The task is to find the biaxial strain in the (001) plane at which PtH4 (I4_1md) has a strain normal to the plane of 1.533 %, within 0.300 %. The calculations are carried out with PBEsol in VASP. Calculations can only be run at the following settings: -2, -1, +1 and +2 %.

Starting at +2 %, we obtain -2.900 %.

The current value is too low, and a crystal that is stretched in a plane usually gets thinner across it. This points towards +1 %, where the result is -1.511 %.

A straight line through the last two runs reaches the target at about -1.2 %. The nearest available setting is -1 %, which gives 1.640 %.

That is within the tolerance, so the search finishes after three runs.